Calculations with PBEsol in GPAW are used to find the strain along [100] under uniaxial stress at which BaCu2S2 (I4/mmm) has a transverse strain of −0.4 %, to within 0.1 %. No settings other than -2, -1, +1 and +2 % were considered in the runs.

A first run at −1 % gives 0.2 %. It is known that a crystal that is stretched in one direction usually shrinks across it. As the current value is too high, +1 % is run next and gives −0.2 %. A linear estimate from the last two runs places the target at about +2.0 %, so the nearest available setting, +2 %, is used. It gives −0.5 %. This result lies within the tolerance, so no further runs are made.